We look for the biaxial strain in the (001) plane at which Mg2ZnCl6 (C2/m) has an in-plane stress of -1.86 GPa, within 0.20 GPa, and run PBE+D3(BJ) calculations in Quantum ESPRESSO to find it. Runs exist only at the following settings: -2, -1, +1 and +2 %.

The search begins at -1 %, which gives -0.93 GPa.

So far the result is too high. Because more stretching needs more tensile stress, the next run uses -2 % and obtains -1.96 GPa. The result is close enough to the target, and no further run is needed.